Find, with PET-MAD-S 1.6 in UPET, the share of Te replaced by Se that gives SnTe (rock salt) a bulk modulus of 49.7 GPa within 0.6 GPa. The search is restricted to the settings 0, 25, 50, 75 and 100 %.

A first run at 75 % yields 45.6 GPa. Too low, but which way to go is not yet known. At 25 %: 40.4 GPa. That went the wrong way, so 100 % is tried instead and gives 50.1 GPa. The target of 49.7 GPa is met within the tolerance, and the search stops here.